For ZrO2 (P4_2/nmc), the pressure is changed until the minimum optical phonon frequency is 135.30 cm⁻¹, within 1.00 cm⁻¹. All runs are done with PBEsol in Quantum ESPRESSO 7.5. Only the values 0, 1.5, 3 and 6 GPa can be sampled in the calculations.

We start at 0 GPa. The result is 115.04 cm⁻¹. Run one used the outermost setting, and the value came out too low. The remaining settings are all on one side. The search moved to 1.5 GPa. This run gave 125.24 cm⁻¹. From a straight line through the last two points, the target lies at about 3.0 GPa. The run at 3 GPa gives 135.35 cm⁻¹. This meets the target of 135.30 cm⁻¹ within the tolerance. The search ends.